At which shear strain between [11-20] and [1-100] does the minimum direct gap of Ca2HN (P-3m1) come to 2.679 eV, within 0.010 eV? Calculations with HSE06@PBE in GPAW answer this. The structures used here come from an earlier relaxation with PBE. Runs are available only at the following settings: 0, +1.5, +3 and +4.5 %.

The first run, at 0 %, gives 2.933 eV. A first run at the edge of the range gave too high a value. There is nothing further out to try, so the search moves inward to +3 %, which yields 2.765 eV. From a straight line through the two latest results, the target should be reached at roughly +4.5 %. At +4.5 %, the nearest setting available, the result is 2.681 eV. That falls within the tolerance, which completes the search in three runs.